Effect of biaxial strain in the (0001) plane on the band gap of Sc3InO6 (R3)

To find the biaxial strain in the (0001) plane that gives Sc3InO6 (R3) a band gap of 4.041 eV (within 0.030 eV), we ran a series of PBE calculations in VASP. Only the settings -2, -1, 0, +1 and +2 % can be used here, so any value in between has to be judged from these runs.

We start at 0 %. This gives 3.821 eV. Too low. One run is not enough to know which way to go, so the next run is at -1 %. It gives 3.939 eV.

Drawing a straight line through the last two results, the target falls at about -1.9 %. The nearest setting we can use is -2 %. It gives 4.043 eV. That result is close enough to the target, and the search ends.